The question is which pressure brings the change in volume per atom of Ba2NbBiO6 (P4/mmm) to -4.2 %, within 0.3 %. Each run uses r2SCAN in the unnamed plane-wave code. Available settings for runs: 2.5, 5, 7.5 and 10 GPa, and none in between.

The first run, at 10 GPa, gives -6.6 %. The first run used the extreme setting and gave a value that is too low, so only settings on one side remain. The next is 5 GPa, which gives -3.5 %. One side of the target is at 5 GPa, the other at 10 GPa. The run at 7.5 GPa, between them, gives -5.1 %. Neither 5 GPa nor 7.5 GPa gives a result within tolerance of the target, -4.2 %, although the target lies between their results. The nearer one is 5 GPa (-3.5 %). By a straight line between the two, the target would be reached at about 6.1 GPa.